Question: which of 11 crystals that contain zinc reaches a maximum zone-centre phonon frequency without LO shift of 316.6 cm⁻¹, within 20.0 cm⁻¹? I answer it one calculation at a time, with PET-OMat-S in UPET 0.3.1. Known mean nearest-neighbour distances of the candidates, from earlier calculations:

| candidate | structure | mean nearest-neighbour distance (Å) |
|---|---|---|
| ZnCd3S4 | P3m1 | 2.4893 |
| ZnNi3N | Pm-3m | 2.0338 |
| ZnO2 | Pa-3 | 1.7103 |
| ZnBe2Al2Cu | Pm | 2.3124 |
| Zn2Cu5 | C2/m | 2.5608 |
| ZnPbS2 | R3m | 2.4892 |
| Mg5Zn3SeS7 | P3m1 | 2.4246 |
| ZnSnSb2 | P-4m2 | 2.7269 |
| Zn7HgTe7Se | Pm | 2.6515 |
| MnZnPd2 | Pmmm | 2.6881 |
| Zn3Cd2SnO6 | P3m1 | 2.0677 |

My choice follows earlier results for crystals that contain zinc, in which the maximum zone-centre phonon frequency without LO shift is mostly lower where the mean nearest-neighbour distance is larger.

Starting with ZnSnSb2: 185.3 cm⁻¹. Too low a result was obtained, and the next candidate, Zn2Cu5, was picked for its smaller mean nearest-neighbour distance of 2.5608 Å. Its result is 218.4 cm⁻¹. The last two results, joined by a straight line, point to a mean nearest-neighbour distance of about 2.0680 Å. I pick Zn3Cd2SnO6, at 2.0677 Å, and get 521.8 cm⁻¹. A linear estimate gives a mean nearest-neighbour distance of about 2.4012 Å. Among the remaining candidates, Mg5Zn3SeS7 is closest with 2.4246 Å. It gives 392.6 cm⁻¹. Too high. Moving to a larger mean nearest-neighbour distance, the next choice is ZnCd3S4 (2.4893 Å), which yields 308.1 cm⁻¹. This crystal meets the target. Done after five runs.